**Among crystals that contain lithium: finding a crystal with a given mean nearest-neighbour distance**

Among 12 crystals that contain lithium, we looked for one with a mean nearest-neighbour distance of 1.8629 Å, within 0.0400 Å. The mean nearest-neighbour distance was calculated with HSE06 in the unnamed code, candidate by candidate.

We already had the mean atomic mass of all candidates. Here it is.

| candidate | mean atomic mass (u) |
|---|---|
| Li6SiSn2F18 (P3) | 24.04 |
| Li6Si2SnF18 (P3) | 20.68 |
| Li2TaNbO6 (R3) | 38.37 |
| Li2HfF6 (P-31m) | 34.04 |
| LiScRhSb (F-43m) | 69.14 |
| NaLiCO3 (P6_3/mmc) | 14.99 |
| Li2SiF6 (P321) | 17.33 |
| Li2CO3 (P6_3/mmc) | 12.31 |
| Li2O (antifluorite) | 9.96 |
| LiLuRhSb (F-43m) | 101.64 |
| Li3AlGa2O6 (Cm) | 23.60 |
| Na3LiC2O6 (P-6m2) | 16.33 |

For crystals that contain lithium, earlier data linked mean atomic mass and mean nearest-neighbour distance. A higher mean atomic mass mostly came with a larger mean nearest-neighbour distance. That guided which candidate we tried.

1. The first candidate was Li2CO3. Its mean nearest-neighbour distance came out as 1.6031 Å.
2. Below the target. A crystal with a higher mean atomic mass was needed. We took Li2HfF6 (34.04 u), which gave 2.0167 Å.
3. The linear estimate gave a mean atomic mass of about 25.96 u. Li6SiSn2F18, at 24.04 u, was the nearest candidate left. Its result was 1.8828 Å.

This was the crystal we were looking for. The search stopped.